Goal: find the pressure at which Al3GaSb4 (P-43m) has a mean nearest-neighbour distance of 2.64 Å, give or take 0.01 Å. Method: PBE in GPAW. The settings we could run are 0, 1.5, 3 and 6 GPa. Nothing in between was computed.

At 0 GPa the result is 2.69 Å. Pressure usually brings the atoms closer together. Given that the value is too high, 1.5 GPa is the sensible next setting, and it gives 2.67 Å.

A linear estimate gives about 3.7 GPa. The closest available setting is 3 GPa, with 2.64 Å. This one is inside the tolerance, and the search ends with three runs.